Worked exercise: searching crystals that contain zirconium for a given formation energy

Calculations with PBE in VASP, one candidate at a time, are used to find which of 15 crystals that contain zirconium has a formation energy of −1.95 eV/atom, within 0.10 eV/atom.

For each candidate, the mean atomic mass is known in advance. It is listed here.

| candidate | structure | mean atomic mass (u) |
|---|---|---|
| Zr2AlN | P6_3/mmc | 55.9 |
| K2ZrZnO4 | F-43m | 37.3 |
| Zr3HfO8 | I-42m | 48.3 |
| Zr3Hf | Imm2 | 113.0 |
| Zr2HfTaSi4 | Pmmm | 81.8 |
| ZrV3Ru2B | Fd-3m | 65.3 |
| Zr2TiSnTe8 | P2/m | 114.2 |
| ZrSi2GeO8 | R3m | 29.0 |
| Zr2CrRe2B6 | C2/c | 61.1 |
| Zr9Fe2Sb4 | P4/mbm | 94.6 |
| Zr4GeC3 | P-43m | 59.2 |
| Sr3Zr2HfO9 | P-3m1 | 51.2 |
| Zr4CN | P2/c | 65.2 |
| Ba2ZrNbO6 | Fm-3m | 55.5 |
| Zr2SiGe | P2_1/m | 70.8 |

Among crystals that contain zirconium, a higher mean atomic mass mostly goes with a higher formation energy, according to earlier results. This helps us choose the next candidate.

Our first choice is Zr9Fe2Sb4, which gives −0.50 eV/atom.

Too high. We therefore choose ZrV3Ru2B, whose mean atomic mass is lower (65.3 u), and find −0.09 eV/atom.

For ZrV3Ru2B the result moved the wrong way. The mean atomic mass is a useful guide but not a complete one, so we continue. We are above the target, so we move to ZrSi2GeO8, with a lower mean atomic mass of 29.0 u. Its result is −2.57 eV/atom.

Drawing a straight line through the last two points, we expect the target near a mean atomic mass of 38.1 u. The closest remaining candidate is K2ZrZnO4, at 37.3 u, which yields −2.01 eV/atom.

That matches the target of −1.95 eV/atom, and the search is complete.